## Finding the pressure that gives Tl3AsSe3 (R3m) the wanted volume per atom

I wanted to find the pressure at which Tl3AsSe3 (R3m) had a volume per atom of 29.8 Å³, to within 0.2 Å³, and ran PBE calculations in CP2K to find it. Runs were possible at 0, 1, 2 and 3 GPa and at no other settings.

At 0 GPa, the first result was 31.8 Å³.

Since pressure lowers the volume per atom and the current value was too high, the next run went to 1 GPa. That run gave 29.7 Å³.

Since that was close enough to 29.8 Å³, no further runs were needed.

For exactly 29.8 Å³, interpolating between the runs gave a setting of about 0.95 GPa.